For Sn6O (P-31m), we search for the pressure that gives a density of 7.43 g/cm³ within 0.04 g/cm³. The calculations use SevenNet-0 in SevenNet. The available settings are 0, 2, 4 and 8 GPa, and no others.

A first calculation at 8 GPa gives 8.14 g/cm³.

So far the result is too high, and pressure raises the density. The search therefore continues with 4 GPa and obtains 7.80 g/cm³.

From a linear estimate through the last two runs, the target lies at about -0.4 GPa. The closest setting we can use is 0 GPa, which gives 7.40 g/cm³.

This lies within the tolerance of the target, so the search ends.